The task is to find which of 12 crystals of space group Pmmm that contain carbon reaches a lattice parameter a of 3.104 Å ±0.030 Å. Candidates are run one by one with PBE in VASP 6.6.1. Candidates and their known mean atomic mass:

```
candidate    mean atomic mass (u)
ZrHf3C3N                       85
ZrNbCN                         53
Hf4P3C                        102
HfWSiC                        101
Cd2Co3Ni3C2                    60
Cd3SeC                         86
Cu3TeC                         66
ZrTi2VC4                       36
Cd3CS                          76
ZrHf3C3O                       85
Hf4CO3                         97
TiVC2                          31
```

Earlier results for crystals of space group Pmmm that contain carbon show that a higher mean atomic mass mostly goes with a larger lattice parameter a, which guides the choice here. Cd3CS goes first and gives a lattice parameter a of 3.880 Å. Too high. A lower mean atomic mass should help, so TiVC2 (31 u) comes next and yields 2.866 Å. A linear estimate from the last two points gives a mean atomic mass of about 42 u. ZrTi2VC4 (36 u) is nearest and gives 3.098 Å. It matches 3.104 Å, which ends the search after three runs.